Strain along [100] under uniaxial stress as a means of setting the mean nearest-neighbour distance of Hf3TiO8 (Immm)

At which strain along [100] under uniaxial stress does the mean nearest-neighbour distance of Hf3TiO8 (Immm) reach 2.012 Å, within 0.001 Å? This was determined by PBEsol calculations in VASP 6.6.1. Runs can be carried out at -3, -1.5, 0, +1.5 and +3 % and at no other settings.

At 0 %, the initial calculation yields 2.008 Å. The result up to this point is too low. Given that stretching a crystal usually moves its atoms apart, the setting +3 % is taken next, and it gives 2.017 Å. From a linear estimate based on the last two runs, about +1.3 % is expected to give the target. The calculation is therefore run at +1.5 % and returns 2.012 Å. The result is within the tolerance, so no further runs are needed. The search required three runs in total.